## Effect of biaxial strain in the (110) plane on the strain normal to the plane of Cd2SO (P4/mmm)

The search determines the biaxial strain in the (110) plane at which the strain normal to the plane of Cd2SO (P4/mmm) reaches 0.717 % to within 0.100 %, using PET-OMat-S calculations in UPET 0.3.1. Values exist only at -1, -0.5, +0.5 and +1 %, with no intermediate settings.

The search starts at -1 %, with 0.989 %. The result is too high, and because a crystal that is stretched in a plane usually gets thinner across it, the correction points toward +0.5 %. The run there gives -0.486 %. By a straight line through the two latest runs, the target lies at about -0.72 %, so -0.5 % is next, giving 0.479 %. Neither -1 % nor -0.5 %, adjacent among the available settings, gives a result within the tolerance of the target value, although the target of 0.717 % lies between them. The best available is -0.5 %, at 0.479 %. The straight line joining the two results meets the target at about -0.73 %.